Question: at which strain along [100] under uniaxial stress does the density of W5Mo (Cmmm) reach 17.59 g/cm³, within 0.01 g/cm³? Answered with PET-OMat-S calculations in UPET. Only the settings -3, -2, -1 and 0 % are open for runs.

The first run, at -1 %, gives 17.52 g/cm³.

The value so far is too low. Since stretching a crystal usually lowers its density, the next setting is -3 %, which gives 17.67 g/cm³.

Drawing a straight line through the last two results gives about -1.9 %. -2 % is the nearest setting and yields 17.59 g/cm³.

This is within the tolerance, so the search ends.